I ask which of 9 selenium vacancies in crystals that contain selenium has a defect formation energy of 3.08 eV, within 0.07 eV, and calculate the defect formation energy for one candidate at a time with PBE+D3(BJ) in the unnamed plane-wave code. Earlier calculations give the following values of maximum shift of a host atom for the candidates.

| candidate | crystal structure | defect | max. shift of a host atom (Å) |
|---|---|---|---|
| Sn2TeSeS2 | P3m1 | Se vacancy (site 2 of 2), cell of 35 atoms | 0.56 |
| WMo3Se8 | P-6m2 | Se vacancy (site 1 of 4), cell of 35 atoms | 0.09 |
| Mo4TeSe4S3 | Pm | Se vacancy (site 1 of 4), cell of 23 atoms | 0.10 |
| WMoSe2S2 | P3m1 | Se vacancy (site 1 of 4), cell of 35 atoms | 0.04 |
| Ga3InSe4 | P3m1 | Se vacancy (site 4 of 4), cell of 31 atoms | 0.28 |
| HfSn2Se2S4 | P3m1 | Se vacancy (next to 3 Sn), cell of 35 atoms | 0.65 |
| InSe | R3m | Se vacancy (site 1 of 2), cell of 27 atoms | 0.38 |
| Bi3Se4 | R-3m | Se vacancy (6-fold site), cell of 27 atoms | 2.35 |
| Hf3Se5S | Cm | Se vacancy (site 2 of 5), cell of 26 atoms | 0.29 |

For selenium vacancies in crystals that contain selenium, earlier results show that a lower defect formation energy mostly comes with a larger maximum shift of a host atom. This guides my choice among the candidates.

The Se vacancy in Ga3InSe4 comes first and gives 1.85 eV. The result stays under the target, so the next candidate should have a smaller maximum shift of a host atom. For the Se vacancy in WMo3Se8, with 0.09 Å, I get 3.16 eV. A straight line through the last two results puts the target at a maximum shift of a host atom of about 0.10 Å. Of the candidates left, the Se vacancy in Mo4TeSe4S3 comes nearest with 0.10 Å, and it gives 2.86 eV. After three runs, I have not found a suitable crystal. The results and the search rule place the maximum shift of a host atom of the wanted crystal between 0.09 Å and 0.10 Å, and no candidate left untried lies in that interval. The nearest value I obtained was 3.16 eV, for the Se vacancy in WMo3Se8.